Search for a specified shear modulus among crystals that contain gallium

Which of 11 crystals that contain gallium has a shear modulus of 39 GPa, to within 3 GPa? To answer this, the shear modulus is calculated for individual candidates in turn, using PBE in VASP. The candidates and their mean nearest-neighbour distance, as obtained in earlier calculations, are listed in the table below.

| candidate | structure | mean nearest-neighbour distance (Å) |
|---|---|---|
| Al2GaAs3 | Imm2 | 2.483 |
| GaInPt | half-Heusler | 2.714 |
| GaIn2Sb2As | P3m1 | 2.696 |
| Al2GaIn2As5 | R3m | 2.529 |
| GaAlSb2 | Pmn2_1 | 2.692 |
| GaN | zinc blende | 1.970 |
| Al2Ga2InSb5 | Imm2 | 2.708 |
| AlGaAg2Se4 | I-4 | 2.492 |
| MgGa2O4 | spinel | 2.001 |
| Al4GaN5 | C2/m | 2.035 |
| AlGaInP3 | P3m1 | 2.414 |

Earlier results for crystals that contain gallium show that those with a larger mean nearest-neighbour distance mostly have a lower shear modulus. This guides the choice of the next candidate.

The initial candidate is GaAlSb2, which gives 29 GPa. The result lies below the target, so Al2GaIn2As5 is taken next because of its smaller mean nearest-neighbour distance of 2.529 Å. It gives 32 GPa. With the result too low, a candidate with a smaller mean nearest-neighbour distance is selected, namely AlGaAg2Se4 at 2.492 Å. It yields 18 GPa. The calculation for AlGaAg2Se4 runs against the rule of thumb, moving the result away from the target. Other influences besides the mean nearest-neighbour distance must be present. The search continues. Since the result falls short of the target, the next candidate should have a smaller mean nearest-neighbour distance. This is AlGaInP3 (2.414 Å), which gives 41 GPa. This is the crystal that was sought, and the search ends.